# Adjustment of the share of As replaced by Sb to reach a chosen volume per atom for Ga2AsP (Pm)

The aim here is to find the share of As replaced by Sb at which Ga2AsP (Pm) has a volume per atom of 24.231 Å³, within 0.100 Å³, using r2SCAN calculations in VASP. The permitted settings are fixed at 0, 33.3, 66.7 and 100 %, and no other values can be requested.

We start at 66.7 %, which gives 23.293 Å³. The result falls short of the target. To establish the direction, a further run is made at 0 %, returning 21.430 Å³.

Since the result moved away from the target, 100 %, on the opposite side, is tried next and gives 24.200 Å³. At 100 % the result, 24.200 Å³, lies within tolerance of the target of 24.231 Å³, and the search ends after three runs.